To find the crystal among 10 films with (0001) faces whose ionisation energy is 6.01 eV, within 0.10 eV, the candidates were calculated one by one with CP2K 2026.2 at the PBE level. The table below gives the band gap for each candidate, taken from earlier calculations.

```
candidate,crystal structure,film,band gap (eV)
Li3Bi(0001),P6_3/mmc,8.5 Å,1.012
GeO2(0001),P3_221,7.6 Å,2.509
AlGaO3(0001),–,"9 Å, Ga at the surface",3.369
Rh2O3(0001),R-3c,18.7 Å,0.447
Rh4Ir2S9(0001),–,"8 Å, Ir at the surface",0.164
Te(0001),P3_221,6.0 Å,0.502
Na3P(0001),P6_3/mmc,8.8 Å,0.489
Al2Rh4S9(0001),–,"8 Å, Al at the surface",0.825
LaI3(0001),P6_3/m,9.2 Å,2.479
MgTiO3(0001),R-3,18.7 Å,2.459
```

Earlier results for films with (0001) faces show that those with a larger band gap mostly also have a higher ionisation energy, and this trend was used to guide the choice of candidates.

I started with Rh2O3(0001), and its ionisation energy comes out as 4.97 eV. The result is too low, which points to a larger band gap. The next candidate is therefore Li3Bi(0001), with a band gap of 1.012 eV, and it gives 3.17 eV. The value for Li3Bi(0001) moved away from the target instead of toward it, so the band gap is not the whole story, and further candidates were tried. Because the last result is too low, AlGaO3(0001) was taken next, as its band gap of 3.369 eV is larger, and the calculation gives 6.57 eV. As this is too high, a crystal with a smaller band gap was needed, so LaI3(0001) (band gap of 2.479 eV) came next and gave 5.91 eV. Since this result lies within the tolerance, this crystal is the one being looked for, and the search was complete after four runs.